### GaCo2Sn (P4/mmm): adjusting pressure to obtain a required volume per atom

The volume per atom of GaCo2Sn (P4/mmm) is to be brought to 13.326 Å³, within 0.040 Å³, by adjusting the pressure. All runs use PBE in VASP. Results can be obtained at 0, 3, 6 and 9 GPa. Intermediate or additional settings are not available.

The first run, at 9 GPa, gives 13.124 Å³.

At this stage the result is too low. It is known that pressure lowers the volume per atom. The search therefore moves to 6 GPa, where the value is 13.348 Å³.

This meets the target within the tolerance. The search concludes after two runs.